Using VASP 6.6.1 with PBEsol, we go through 11 point defects in crystals that contain selenium, one at a time, to find a defect formation energy of 2.5 eV within 0.1 eV. For each candidate, the maximum shift of a host atom is known from earlier calculations and appears below.

| candidate | crystal structure | defect | max. shift of a host atom (Å) |
|---|---|---|---|
| Bi2Sb2Te5Se | – | Bi vacancy, sheet, cell of 19 atoms | 1.71 |
| GeSb2Se4 | R-3m | Se interstitial, cell of 29 atoms | 0.77 |
| PtTeSe | P3m1 | Te vacancy, cell of 26 atoms | 0.09 |
| Ga4SnSe7 | Pc | Ga vacancy (site 3 of 4), cell of 23 atoms | 1.40 |
| CdPb3Te2Se2 | R-3m | Te-on-Se antisite, cell of 32 atoms | 0.11 |
| PdPtTe2Se2 | P3m1 | Te vacancy (site 4 of 4), cell of 35 atoms | 0.17 |
| Zn4Te2SeS | P-42m | S-on-Se antisite, cell of 32 atoms | 0.10 |
| Cd6SeS5 | Cm | Li interstitial, cell of 25 atoms | 0.18 |
| Zn4TeSe2S | P-42m | S-on-Se antisite, cell of 32 atoms | 0.09 |
| GaCu2BSe4 | I-4 | Se interstitial, cell of 33 atoms | 0.91 |
| Zn3Cd3Te5Se | P3m1 | Cd-on-Te antisite (site 5 of 5), cell of 36 atoms | 0.87 |

Earlier results give us a hint for point defects in crystals that contain selenium. Those whose maximum shift of a host atom is larger mostly have a defect formation energy that is higher, so we pick candidates with that in mind.

Our first calculation is for the Ga vacancy in Ga4SnSe7, and it gives a defect formation energy of 2.7 eV. With the result above the target, the next choice is the Se interstitial in GaCu2BSe4, which has a smaller maximum shift of a host atom of 0.91 Å. Its result is 2.5 eV. This is close enough, so the search ends with this crystal after two runs.